We ask which of 9 crystals of space group Pnma that contain selenium has a minimum direct gap of 1.16 eV, within 0.06 eV. The minimum direct gap is calculated with r2SCAN+rVV10 in the unnamed code, one candidate at a time. Earlier calculations give the mean nearest-neighbour distance of each candidate, as listed in the following table.

| candidate | mean nearest-neighbour distance (Å) |
|---|---|
| In2Se3 | 2.5933 |
| SnSe | 2.7552 |
| Sc2Se3 | 2.7432 |
| Sb2Se3 | 2.6446 |
| GeSe | 2.5560 |
| Ga2Se3 | 2.3966 |
| As2Se3 | 2.4258 |
| Se2C | 1.6934 |
| SnSeO4 | 1.7438 |

Earlier results for crystals of space group Pnma that contain selenium show that those with a larger mean nearest-neighbour distance mostly have a smaller minimum direct gap. This trend guides the choice among the candidates.

Starting with SnSeO4, we obtain a minimum direct gap of 3.53 eV.

As the value is too high, the next candidate should have a larger mean nearest-neighbour distance. For SnSe, with 2.7552 Å, the calculation gives 1.15 eV.

This crystal is therefore the one being looked for, and the search stops.